Biaxial strain in the (110) plane and the mean nearest-neighbour distance of RhRu3 (Cu3Au type)

Calculations with PBE in CP2K were run to find the biaxial strain in the (110) plane that brings the mean nearest-neighbour distance of RhRu3 (Cu3Au type) to 2.6743 Å, within 0.0020 Å. Only the following settings are available for the runs: 0, +1, +2 and +3 %.

With the first setting, 0 %, the value is 2.6993 Å.

A value that is too high, from a first run at an extreme setting, leaves settings on one side only. Next in line was +2 %, which gave 2.6729 Å. With this, the search is complete after two runs.